Search over biaxial strain in the (10-10) plane for a prescribed mean nearest-neighbour distance of WMoN2 (P-3m1)

We sought the biaxial strain in the (10-10) plane at which the mean nearest-neighbour distance of WMoN2 (P-3m1) reaches 2.1904 Å, within 0.0010 Å, using MACE-MPA-0 calculations in MACE. Runs are available at 0, +0.8, +1.6 and +2.4 % and at no other settings.

At 0 %, the calculated value is 2.1747 Å. Given that stretching a crystal usually moves its atoms apart, and that the value found so far is too low, the search continues at +0.8 %. The result there is 2.1827 Å. The last two values, joined by a straight line, point to about +1.57 %. Since +1.6 % is the closest available setting, it was used next and gives 2.1904 Å. This lies within the tolerance, and the search ends here.